Question: at which biaxial strain in the (10-10) plane does the volume per atom of AlN (wurtzite) reach 10.949 Å³, within 0.020 Å³? Calculations with CHGNet 0.3.0 in the chgnet package are used to answer it. Only the following settings can be checked: 0, +1, +2 and +3 %.

The first run, at 0 %, gives 10.624 Å³. At this stage the value is too low. Given that stretching a crystal usually gives it more volume, +1 % is the setting to try. It returns 10.722 Å³.

A straight line through the last two runs reaches the target at about +3.3 %. The nearest available setting is +3 %, which gives 10.944 Å³. This lies within tolerance of the target of 10.949 Å³, and the search ends after three runs.